## Search over biaxial strain in the (0001) plane for a set band gap in GeBi2Te4 (R-3m)

Runs with rev-vdW-DF2 in Quantum ESPRESSO are used to pin down the biaxial strain in the (0001) plane at which the band gap of GeBi2Te4 (R-3m) equals 0.550 eV, to within 0.010 eV. The set-up allows -1, 0, +1 and +2 % only, so any answer has to come from one of these.

A first calculation at 0 % comes out at 0.507 eV. The value is below the target. With only one point the direction is unknown, so we try +1 %, which gives 0.453 eV.

The last two runs, joined by a straight line, point to roughly -0.8 %. Running at -1 %, the nearest available, gives 0.580 eV. No setting hits the target. -1 % and 0 % are neighbours and 0.550 eV lies between their results, but neither is within the tolerance. Closest is -1 % at 0.580 eV. A straight line between the two reaches 0.550 eV at about -0.6 %.

Table of runs below, listed in the order they were carried out.

| strain (%) | band gap (eV) |
|---|---|
| 0 | 0.507 |
| 1 | 0.453 |
| -1 | 0.580 |